Calculations with r2SCAN in VASP 6.6.1 are used to find the biaxial strain in the (010) plane at which the volume per atom of Zr2HfTiO8 (Cm) is 13.383 Å³, within 0.020 Å³. Within the present scheme, calculations are possible exclusively at -0.75, 0, +0.75 and +1.5 %.

Starting at 0 %, the calculation returns 13.512 Å³.

The current value is too high. It is known that stretching a crystal usually gives it more volume. The search therefore moves to −0.75 %, which yields 13.386 Å³.

The target, 13.383 Å³, is thus reached within the tolerance after two runs.